# Tuning the band gap of ZrSn3S8 (single layer) through the biaxial strain in its plane

At which biaxial strain in its plane does the band gap of ZrSn3S8 (single layer) reach 1.15 eV, to within 0.01 eV? Calculations with r2SCAN in GPAW 26.7.0 answer the question. The available runs cover -2.4, -1.2, 0, +1.2 and +2.4 % and nothing in between.

At 0 %, the first calculation yields 1.13 eV. To see which way the value moves after a first result that is too low, we add a run at +2.4 % and obtain 1.18 eV. A linear estimate based on the last two runs lands at about +1.0 %, so the next run uses +1.2 %, the nearest available setting. It gives 1.15 eV. With the target reached within the tolerance, no further runs are needed. In total the search took three runs.